Task: determine the thickness of a hydrogen-capped film with (11-20) faces for which the minimum direct gap of SiGe3 (P3m1) equals 2.42 eV to within 0.06 eV, using LDA calculations in CP2K. Before these calculations, the structures were relaxed with PBEsol. The runs are restricted to 5.9, 7.9, 9.9 and 11.9 Å, and no other settings are available.

We start at 11.9 Å and obtain 1.10 eV. Since the first run was already at an end of the range and came out too low, all remaining settings lie on one side. 9.9 Å is next and gives 1.38 eV. The step was in the correct direction yet fell short, so we move further, to 7.9 Å, and obtain 1.78 eV. Not far enough yet. Going on to 5.9 Å gives 2.38 eV. The target of 2.42 eV is met at 5.9 Å (2.38 eV), after four runs.